I wanted to find out which of 15 crystals that contain scandium had a mean nearest-neighbour distance of 2.84 Å, within 0.03 Å. The candidates were calculated one at a time with PET-OMAD-S in UPET. The following table lists the candidates with their mean atomic mass, which did not need to be calculated.

\begin{tabular}{lr}
\hline
candidate & mean atomic mass (u) \\
\hline
Y6ScInN8 (P2/m) & 50.33 \\
ScCu (CsCl type) & 54.25 \\
YSc4N5 (C2/m) & 33.88 \\
ScAgO3 (P6\_3cm) & 40.16 \\
Sc3Ag2Ir (P-3m1) & 90.47 \\
Sc2TaNbN4 (P3m1) & 52.47 \\
ScInO3 (P6\_3/mmc) & 41.55 \\
YScGa2SbN5 (Imm2) & 46.51 \\
Sc2GaN3 (P-3m1) & 33.61 \\
ScAlPd2 (Heusler) & 71.19 \\
ScGaN2 (Pna2\_1) & 35.67 \\
Sc3Ga2InN6 (Cm) & 39.43 \\
Cs2NaScCl6 (Fm-3m) & 54.65 \\
ScGaO3 (R32) & 32.54 \\
LaScAl2O6 (P-3m1) & 33.38 \\
\hline
\end{tabular}

For crystals that contain scandium, earlier results had shown that a higher mean atomic mass mostly went with a larger mean nearest-neighbour distance. The next candidate was chosen with this in mind.

The first calculation was for ScGaO3, and the result was 1.99 Å. The value was too low. The next candidate therefore had a higher mean atomic mass: Sc3Ag2Ir, with 90.47 u, which gave 2.82 Å. This matched the target of 2.84 Å, and the search was stopped.